Using CP2K at the PBE+D3 level, we calculate the maximum zone-centre phonon frequency without LO shift of 10 crystals of space group R3m that contain sulfur one at a time until a value of 290 cm⁻¹, within 6 cm⁻¹, is found.

Previously computed values of the mean nearest-neighbour distance are collected for all candidates in the following table.

\begin{tabular}{lr}
\hline
candidate & mean nearest-neighbour distance (Å) \\
\hline
BiSbS3 & 2.764 \\
Cd2SeS & 2.579 \\
Cd5Hg2TeS6 & 2.572 \\
GaInS2 & 2.455 \\
Sb2Te2S & 2.935 \\
In2SeS & 2.610 \\
AuSbSeS & 2.435 \\
Al2SeS & 2.390 \\
BiSb3S6 & 2.748 \\
HgPbS2 & 2.788 \\
\hline
\end{tabular}

The choice of candidates is guided by the observation, from earlier results for crystals of space group R3m that contain sulfur, that a larger mean nearest-neighbour distance tends to coincide with a lower maximum zone-centre phonon frequency without LO shift.

For the first candidate, HgPbS2, the calculated maximum zone-centre phonon frequency without LO shift is 236 cm⁻¹. The result is below the target, so In2SeS, with a smaller mean nearest-neighbour distance of 2.610 Å, is calculated next and gives 262 cm⁻¹. A linear estimate based on the two latest results gives a mean nearest-neighbour distance of about 2.418 Å. The closest remaining crystal, AuSbSeS (2.435 Å), yields 379 cm⁻¹. The last two results, joined by a straight line, point to a mean nearest-neighbour distance of about 2.568 Å. Among the candidates left, Cd5Hg2TeS6 is nearest, with 2.572 Å, and gives 292 cm⁻¹. This crystal thus satisfies the target, and the search ends after four runs in total.